**Finding the pressure that gives NaLaHf2O6 (P4/mmm) a target density**

At which pressure does the density of NaLaHf2O6 (P4/mmm) reach 7.902 g/cm³, within 0.020 g/cm³? We answer this with PBEsol calculations in Quantum ESPRESSO 7.5. The available settings are 0, 3, 6 and 9 GPa, and no others can be used for a run.

We start at 0 GPa and obtain 7.545 g/cm³. The current value is too low, and since pressure raises the density, we choose 6 GPa for the next run. It yields 7.789 g/cm³. The linear estimate from the two latest results is about 8.8 GPa. The closest setting to that is 9 GPa, which gives 7.903 g/cm³. This matches the target of 7.902 g/cm³ within the tolerance, so the search stops after three runs.

For reference, all of these runs are collected here in the order they were carried out.

| pressure (GPa) | density (g/cm³) |
|---|---|
| 0 | 7.545 |
| 6 | 7.789 |
| 9 | 7.903 |